At what pressure does the isotopically pure lattice thermal conductivity at 300 K of GaBP2 (P-4m2) come to 86 W/(m K), within 1 W/(m K)? To find out, calculations were run with PET-OMat-S in UPET. Calculations are available only at the settings 0, 1.5, 3 and 4.5 GPa.

Starting at 0 GPa, the calculation produces 77 W/(m K).

The result of the first run, made at an end of the range, is too low. Only settings on one side are left, and 3 GPa comes next, giving 86 W/(m K). Since this value is within the tolerance of the target value, no further runs are needed.